# Using pressure to steer CaC2 (I4/mmm) toward a chosen mean nearest-neighbour distance

Target: a mean nearest-neighbour distance of 1.6643 Å for CaC2 (I4/mmm), with a tolerance of 0.0020 Å. The setting to vary is the pressure, and the calculations use PBE in GPAW 26.7.0. The settings available for the runs are 0, 5, 10 and 15 GPa, and no others.

Run one is at 0 GPa. It gives 1.6960 Å. So far the result is too high. We know that pressure usually brings the atoms closer together, so the next run uses 5 GPa. It gives 1.6791 Å. The linear estimate from the last two runs puts the target near 9.4 GPa. We run at 10 GPa, the closest setting available, and get 1.6649 Å. The value lies within the tolerance of the target, so no further runs are needed.